# Finding the pressure that gives BaSnO3 (cubic perovskite) a target maximum zone-centre phonon frequency without LO shift

The task is to find the pressure at which the maximum zone-centre phonon frequency without LO shift of BaSnO3 (cubic perovskite) reaches 698 cm⁻¹, within 8 cm⁻¹. Each run is a PBEsol calculation in VASP. The workflow accepts 0, 5, 10 and 20 GPa as settings and no others.

A first calculation at 0 GPa gives 617 cm⁻¹. Only settings on one side of the first run remain, since that run sat at the end of the range and fell below the target. Running 10 GPa gives 702 cm⁻¹. With this result inside the tolerance, the workflow finishes after two runs. Interpolation between the runs places the exact value of 698 cm⁻¹ at about 9.53 GPa.